## Target volume per atom of WS2 (P6_3/mmc) and the corresponding biaxial strain in the (0001) plane

Calculations with LDA in Quantum ESPRESSO were used to find the biaxial strain in the (0001) plane at which WS2 (P6_3/mmc) attains a volume per atom of 16.8 Å³, within 0.1 Å³. Runs are restricted to the settings -2.4, -1.2, 0, +1.2 and +2.4 %.

The first run, at 0 %, gave 17.2 Å³. Because stretching a crystal usually gives it more volume, a value that is too high indicates on which side the next setting should lie. Accordingly, -1.2 % was tried, with a result of 16.8 Å³. As this falls within the tolerance, no further settings were examined.